This memo describes a search among 10 crystals that contain strontium for one with a band gap of 3.055 eV, within 0.100 eV. Candidates are calculated one by one with revTPSS in VASP. For each candidate, the mean nearest-neighbour distance is already known from previous calculations and is listed below.

\begin{tabular}{lr}
\hline
candidate & mean nearest-neighbour distance (Å) \\
\hline
SrZn2P2 (P-3m1) & 2.5727 \\
SrCuAgGe2 (I-4m2) & 2.6668 \\
Sr2MgWO6 (Fm-3m) & 2.1153 \\
SrTiO3 (P6\_3/mmc) & 2.0970 \\
Sr2NbSbO6 (I4/m) & 2.1623 \\
SrSb2O6 (P-31m) & 2.0728 \\
Sr2HfTiO6 (P4/mmm) & 2.1471 \\
Sr2ScNbO6 (I4/m) & 2.1430 \\
Sr2NbBiO6 (I4/m) & 2.1678 \\
SrAl2 (cubic Laves) & 3.0757 \\
\hline
\end{tabular}

Earlier results for crystals that contain strontium show that those with a larger mean nearest-neighbour distance mostly have a smaller band gap. This guides the choice of the next candidate. The initial candidate is SrZn2P2, which gives 0.779 eV. The result lies below the target, so SrSb2O6 is taken next because of its smaller mean nearest-neighbour distance of 2.0728 Å. It gives 3.124 eV. The crystal sought has thus been found after two runs.